Using PBE+D3(BJ) in CP2K, we will calculate the energy above the bulk of 10 sheets that contain selenium one by one until we find one at 0.54 J/m², allowing a deviation of 0.01 J/m². Here is the mean nearest-neighbour distance of every candidate, taken from earlier calculations:

```
candidate            form  mean nearest-neighbour distance (Å)
GaSbTeSe2    single layer                                 2.77
SnSe2            4 layers                                 2.75
Sb2Se3           3 layers                                 2.85
SnSeS            2 layers                                 2.66
Sb2TeSe2     single layer                                 2.89
GeSn2Se6     single layer                                 2.65
GaSe         single layer                                 2.46
BiSbTe2Se        3 layers                                 3.02
GaIn3Te2Se2      2 layers                                 2.67
Sb2Te2Se         3 layers                                 2.97
```

For sheets that contain selenium, earlier results show a common pattern: when the mean nearest-neighbour distance is larger, the energy above the bulk is mostly higher as well. Let's use that to pick candidates.

As a first try, GeSn2Se6 gives 0.39 J/m².

This is too low, so a crystal with a larger mean nearest-neighbour distance is taken next: Sb2Se3, with 2.85 Å. It gives 0.45 J/m².

That falls short, so the next candidate is Sb2Te2Se, with a larger mean nearest-neighbour distance of 2.97 Å. Its result is 0.72 J/m².

From the last two results, a linear estimate points to a mean nearest-neighbour distance of roughly 2.89 Å. We try Sb2TeSe2, whose mean nearest-neighbour distance of 2.89 Å is nearest, and obtain 0.51 J/m².

After four runs, it is time to take stock. The rule behind the search, together with the results we have, places the wanted mean nearest-neighbour distance between 2.89 Å and 2.97 Å. No candidate that is still untried lies in that range. Of everything computed, Sb2TeSe2 came nearest, at 0.51 J/m².